# Screening crystals of 5 elements by their band gap

Our task is to find a crystal. It should have a band gap of 2.4 eV, within 0.2 eV. The candidates are 15 crystals of 5 elements, and we calculate them one by one with PBEsol in Quantum ESPRESSO. The next table shows one known value per candidate. It is the mean nearest-neighbour distance, taken from earlier calculations.

| candidate | structure | mean nearest-neighbour distance (Å) |
|---|---|---|
| KHfTiBiO6 | F-43m | 2.1221 |
| Ba2Mn2Se2OF2 | I4/mmm | 2.4820 |
| SrCaTaGaO6 | I-4 | 2.0806 |
| AlGa2InBi2As2 | Pm | 2.5555 |
| Zn4SiGe2SnN8 | P1 | 1.8782 |
| RbKInCuCl6 | F-43m | 2.6719 |
| HfSi2Ge4SnO16 | C2/m | 1.8677 |
| Cs2Pb2I3Br2Cl | Fmmm | 3.2032 |
| Cs2LiIrC6N6 | Fm-3m | 1.6166 |
| Rb2BaMgP2O8 | P-3m1 | 1.8528 |
| CsRbInAgBr6 | F-43m | 2.9282 |
| BaAlBO3F2 | P-62c | 1.7325 |
| HfTi4Ta2VSi8 | Cmmm | 2.5708 |
| AlGaInBiSb4 | I-4 | 2.7396 |
| YTaSiGeO8 | I-4m2 | 1.7706 |

For crystals of 5 elements, a larger mean nearest-neighbour distance mostly goes with a smaller band gap. Earlier results show this. It helps us pick the next candidate. We start with HfTi4Ta2VSi8. The calculation gives 0.0 eV. The target is higher than this. We move to a crystal with a smaller mean nearest-neighbour distance. That is SrCaTaGaO6, at 2.0806 Å. The result is 4.3 eV. A linear estimate from the last two results places the target near a mean nearest-neighbour distance of 2.2972 Å. The closest remaining candidate is KHfTiBiO6, at 2.1221 Å, giving 1.2 eV. This search ends without finding the wanted crystal. The results so far narrow the mean nearest-neighbour distance down to a range. The search rule narrows it in the same way. That range runs from 2.0806 Å to 2.1221 Å. No untried candidate has a mean nearest-neighbour distance inside it. The closest we came was KHfTiBiO6, at 1.2 eV.